The task is to find which of 9 crystals of space group P-43m has a transverse speed of sound of 1.6 km/s, within 0.1 km/s. Single-candidate runs with PET-OMat-S in UPET are used.

Table: mean nearest-neighbour distance of the candidates, from earlier calculations.

| candidate | mean nearest-neighbour distance (Å) |
|---|---|
| In4Sb3As | 2.78 |
| Cd4SeS3 | 2.59 |
| Ge7C | 2.25 |
| Mn4Fe7RhSi4 | 2.41 |
| Ti4PdPt3Ge4 | 2.58 |
| AlB3As4 | 2.18 |
| TaSi3Ge4 | 2.46 |
| Cd4Te3S | 2.71 |
| AlGa3Sb4 | 2.69 |

Earlier results for crystals of space group P-43m show that those with a larger mean nearest-neighbour distance mostly have a lower transverse speed of sound. This guides the choice of candidates.

The first candidate is Mn4Fe7RhSi4. Its transverse speed of sound comes out as 3.9 km/s.

This is too high, so a crystal with a larger mean nearest-neighbour distance is next: Cd4Te3S, with a mean nearest-neighbour distance of 2.71 Å. It gives 1.6 km/s.

This meets the target within the tolerance, and the search among the crystals ends here.